Task: among 13 crystals that contain boron, find one with a Debye temperature of 341 K, within 20 K. Method: PET-OMAD-S. Program: UPET. One candidate per run.

The volume per atom of every candidate is known from earlier calculations:

```
candidate  structure  volume per atom (Å³)
AlBP2          P-4m2                 15.67
Al3InBAs5        R3m                 22.06
BaBC7           Amm2                 12.89
In2B3N5         Imm2                  8.89
GaAg2BS4         I-4                 18.26
Ti2TaB6         R-3m                  8.58
AlBSbP           R3m                 19.20
FeW2B2          Immm                 10.12
YMg2B6          R-3m                 10.41
AlIn2BAs4         Cm                 22.75
In4BP5            Cm                 21.98
GaBPN           P3m1                 11.69
YCo2B2        I4/mmm                 11.44
```

The choice uses a trend seen before in crystals that contain boron. Crystals of this kind with a larger volume per atom mostly have a lower Debye temperature.

1. AlIn2BAs4 is calculated first. The Debye temperature is 295 K.
2. The last result is too low, so the search moves to a smaller volume per atom. In4BP5 (21.98 Å³) gives 324 K.

It matches 341 K within the tolerance. The search ends with this crystal.